# Finding the biaxial strain in the (001) plane that gives Al3GaIn2N6 (Cm) a wanted mean nearest-neighbour distance

This section searches for the biaxial strain in the (001) plane that brings the mean nearest-neighbour distance of Al3GaIn2N6 (Cm) to 1.9317 Å, within 0.0009 Å. All runs use PBEsol in VASP. Only the settings -2.25, -1.5, -0.75 and 0 % are open to us for calculations.

At 0 %, our first run yields 1.9438 Å.

The current value is too high, and stretching a crystal usually moves its atoms apart. The next setting is therefore -0.75 %. It returns 1.9378 Å.

A linear estimate from the last two points puts the target at about -1.51 %. The closest setting available is -1.5 %, and it yields 1.9319 Å.

This meets the target of 1.9317 Å within the tolerance, and the search finishes after three runs.